# Finding the strain along [100] under uniaxial stress that gives HfNbSi2O8 (P2) the volume per atom we want

The question was at which strain along [100] under uniaxial stress the volume per atom of HfNbSi2O8 (P2) reaches 10.876 Å³, within 0.010 Å³. I answered it with PBE calculations in VASP. Keep in mind that the calculations can only be done at -3.6, -2.4, -1.2 and 0 %.

I started at 0 %, which gave 11.082 Å³. With the current value too high, and given that stretching a crystal usually gives it more volume, the sensible next step was -2.4 %. It produced 10.948 Å³. Going by a straight line through the last two points, about -3.7 % should hit the target. The nearest setting, -3.6 %, gave 10.877 Å³. That was close enough, so the search ended after three runs.